This exercise looks for a Young's modulus of 124 GPa, within 6 GPa, among 10 crystals of space group P3m1 that contain silicon. Candidates are run one after the other with PET-OMat-S in UPET. Earlier calculations give the mean nearest-neighbour distance for every candidate. These values are collected in the following table.

```json
[
  {"candidate": "Ta3Co2NiSi3", "mean nearest-neighbour distance (Å)": 2.40},
  {"candidate": "CoNi3SiGe", "mean nearest-neighbour distance (Å)": 2.34},
  {"candidate": "NiPtSi", "mean nearest-neighbour distance (Å)": 2.35},
  {"candidate": "ZrWSi", "mean nearest-neighbour distance (Å)": 2.54},
  {"candidate": "Pt2Ir2SiGe", "mean nearest-neighbour distance (Å)": 2.48},
  {"candidate": "SiGe3Sn2", "mean nearest-neighbour distance (Å)": 2.55},
  {"candidate": "NiPdRuSi6", "mean nearest-neighbour distance (Å)": 2.40},
  {"candidate": "SiGePb2C4", "mean nearest-neighbour distance (Å)": 2.03},
  {"candidate": "SiGe7Pb4", "mean nearest-neighbour distance (Å)": 2.59},
  {"candidate": "InSiCN", "mean nearest-neighbour distance (Å)": 1.91}
]
```

Among crystals of space group P3m1 that contain silicon, a larger mean nearest-neighbour distance has mostly gone with a lower Young's modulus in earlier results. The search uses this to choose candidates.

First we calculate NiPtSi: the Young's modulus is 152 GPa. The result exceeds the target. We pick a crystal with a larger mean nearest-neighbour distance, Pt2Ir2SiGe at 2.48 Å, and obtain 162 GPa. Pt2Ir2SiGe does not follow the rule of thumb: its result lies further from the target. Other factors besides the mean nearest-neighbour distance matter, so we continue. Since the value is above the target, the next choice is SiGe7Pb4, whose mean nearest-neighbour distance is larger at 2.59 Å. The result is 51 GPa. Drawing a straight line through the last two results gives a mean nearest-neighbour distance of about 2.52 Å for the target. Next, then, is ZrWSi (2.54 Å), with 121 GPa. The result matches the target of 124 GPa, so this is the crystal sought. The search ends after four runs.